# Finding the pressure that gives LiI (rock salt) a target band gap

Using G0W0@PBE in ABINIT 10.8.3, the pressure was adjusted from run to run to bring the band gap of LiI (rock salt) to 5.85 eV, within 0.02 eV. All structures were relaxed with PBEsol in an earlier step, and were not relaxed again for these calculations. The available settings are limited to 0, 1.5, 3 and 6 GPa.

A first calculation at 0 GPa returns 5.98 eV. The first run used a setting at one end of the available range, and its value was too high. Only settings on one side therefore remain, and the next is 1.5 GPa, which gives 5.95 eV. From a linear estimate the target should lie at roughly 6.5 GPa. The run is made at 6 GPa, the closest available setting, and returns 5.82 eV. The target lies between the results at 1.5 GPa and 6 GPa, so 3 GPa, between the two, is tried next. It gives 5.90 eV. The settings 3 GPa and 6 GPa are adjacent, and their results bracket 5.85 eV. Neither is close enough, so no setting is accepted. The nearest result is 5.82 eV, from 6 GPa, and a straight line between the two points crosses the target at about 4.9 GPa.

For reference, the runs are summarised below in the order in which they were performed.

| pressure (GPa) | band gap (eV) |
|---|---|
| 0 | 5.98 |
| 1.5 | 5.95 |
| 6 | 5.82 |
| 3 | 5.90 |